**The maximum lasting d-shell moment of crystals that contain lutetium and the search for a target value**

Search over 10 crystals that contain lutetium for a maximum lasting d-shell moment of 0.899 μB within 0.070 μB. Method: PBEsol+DMFT in w2dynamics, one candidate per run. Before these calculations, the structures were relaxed using r2SCAN. DMFT describes the paramagnet at 600 K.

The table lists the maximum instantaneous d-shell moment of every candidate, as known from earlier calculations.

```
candidate,max. instantaneous moment of a d shell (μB)
LuCuO3 (cubic perovskite),0.953
Sr2LuFeO6 (Fm-3m),3.158
LuVO4 (I4_1/amd),1.476
NaLi2Lu3Rh3Sb3 (Imm2),1.132
LuMoO4 (Cmmm),1.651
LuGa5Co (P4/mmm),1.350
LuNbS4 (I4_1/a),1.640
LaLuNb2S8 (I-4),1.642
Lu2WMoO8 (Immm),2.178
LuInCo2 (Pmma),1.620
```

In earlier results for crystals that contain lutetium, maximum instantaneous d-shell moments and maximum lasting d-shell moments mostly rise together, a larger maximum instantaneous d-shell moment going with a larger maximum lasting d-shell moment. This guides the choice. The first candidate is NaLi2Lu3Rh3Sb3, with a maximum lasting d-shell moment of 0.000 μB. Below the target, so a larger maximum instantaneous d-shell moment is needed: LuMoO4, at 1.651 μB, gives 0.937 μB. This matches 0.899 μB within the tolerance, so this crystal is the one looked for.